## A search over films that contain nitrogen for a chosen value of ionisation energy

To find an ionisation energy of 5.176 eV, within 0.070 eV, among 9 films that contain nitrogen, we calculate the ionisation energy of single candidates in turn, with HSE06@PBE in GPAW 26.7.0. The crystal structures used here had been relaxed beforehand with PBEsol.

Earlier calculations give the following values of band gap for the candidates.

| candidate | crystal structure | film | band gap (eV) |
|---|---|---|---|
| Si2CN4(010) | P2_1/m | 6.9 Å | 2.173 |
| B2PN(11-20) | R3m | 8.7 Å | 1.110 |
| ZrNF(001) | P2_1/c | 10.6 Å | 2.453 |
| Y2AlInN4(11-20) | P3m1 | 5.4 Å | 1.907 |
| Al4Ga3In2N9(010) | – | 14 Å, In at the surface | 1.273 |
| HfNF(110) | half-Heusler | 12.7 Å | 4.323 |
| CsCNO(100) | Pnma | 3.9 Å | 5.708 |
| AlGa4N5(10-10) | – | 14 Å, Al at the surface | 3.017 |
| Si6P2N4O3(010) | – | 8 Å, P at the surface | 2.404 |

Among films that contain nitrogen, a larger band gap has mostly gone together with a higher ionisation energy in earlier results, and this guides our choice.

The first candidate is AlGa4N5(10-10), and its ionisation energy comes out as 6.318 eV.

The result is above the target. We therefore try B2PN(11-20), with a smaller band gap of 1.110 eV, and obtain 5.220 eV.

This is the crystal we were looking for, and the search ends here after two runs.